Finding the biaxial strain in the (0001) plane for a target mean nearest-neighbour distance in GaBS2 (P-6m2)

We look for the biaxial strain in the (0001) plane that brings the mean nearest-neighbour distance of GaBS2 (P-6m2) to 2.0595 Å (tolerance 0.0020 Å), calculating with LDA in CP2K. Only the settings -2.4, -1.2, 0, +1.2 and +2.4 % are available for runs.

Starting at +2.4 %, the result is 2.0762 Å. Stretching a crystal usually moves its atoms apart. With the value so far too high, the search continues at +1.2 %, which yields 2.0670 Å. A straight line through the two latest runs hits the target near +0.2 %, so the next run is at 0 %. It gives 2.0581 Å. That is close enough to the target of 2.0595 Å, and no further runs are needed.

For reference, the runs described above are listed here in order of execution.

\begin{tabular}{lr}
\hline
strain (\%) & mean nearest-neighbour distance (Å) \\
\hline
2.4 & 2.0762 \\
1.2 & 2.0670 \\
0 & 2.0581 \\
\hline
\end{tabular}